**Searching among films that contain bromine for a crystal with a chosen electron affinity**

This search looks among 11 films that contain bromine for an electron affinity of 2.01 eV within 0.10 eV. Each candidate is calculated in turn with HSE06 in VASP. Before these calculations, all structures were relaxed with PBEsol. Earlier calculations already provide band gap for all candidates, summarised in this table.

| candidate | crystal structure | film | band gap (eV) |
|---|---|---|---|
| RbK2Br3(001) | – | 10 Å, K at the surface | 5.4 |
| LiCuBrCl(11-20) | P3m1 | 3.9 Å | 4.1 |
| Cs2RbBr3(001) | – | 10 Å, Cs at the surface | 5.3 |
| NaBr(110) | rock salt | 8.4 Å | 4.9 |
| Cs2PtBr6(110) | – | 8 Å, Br at the surface | 2.8 |
| In2IBr(010) | Amm2 | 9.3 Å | 1.8 |
| CdBiBrO2(010) | P2_1/m | 8.4 Å | 4.0 |
| Tl2BrCl(11-20) | R-3m | 4.5 Å | 4.5 |
| Li2BrCl(11-20) | P3m1 | 8.0 Å | 6.5 |
| CaBr2(001) | Pnnm | 6.5 Å | 5.2 |
| Sn2SbBr(11-20) | P-6m2 | 4.3 Å | 0.7 |

For films that contain bromine, earlier results indicate that electron affinity mostly falls where band gap is larger. The search uses this to pick candidates.

A first calculation on RbK2Br3(001) yields 1.49 eV.

The value lies below the target. A candidate with a smaller band gap is needed. NaBr(110), at 4.9 eV, gives 2.02 eV.

With this result the crystal that was looked for has been found.